Among 8 crystals of space group P3m1 that contain selenium, one is sought whose band gap is 2.0 eV within 0.1 eV. Calculations with SCAN in VASP are run on one candidate after another. The structures come from an earlier relaxation with r2SCAN.

The mean atomic mass of each candidate is known in advance and listed here.

| candidate | mean atomic mass (u) |
|---|---|
| MgZn2Se3 | 65.33 |
| Hg3Te2Se | 155.99 |
| Mg3Te2Se | 67.85 |
| Zn3Hg3Se2S4 | 90.34 |
| Zn3Te2Se | 88.39 |
| Sb8TeSe3 | 111.55 |
| Cd3Te2Se | 111.90 |
| ZnHgSeS | 94.25 |

In earlier results for crystals of space group P3m1 that contain selenium, the band gap was mostly smaller where the mean atomic mass was higher. This helps decide which candidate to try.

For Cd3Te2Se, the first candidate, the calculation gives 0.6 eV. The value falls short, so we pick MgZn2Se3, with a lower mean atomic mass of 65.33 u. Its result is 2.0 eV. This is the crystal we were looking for, so the search stops here.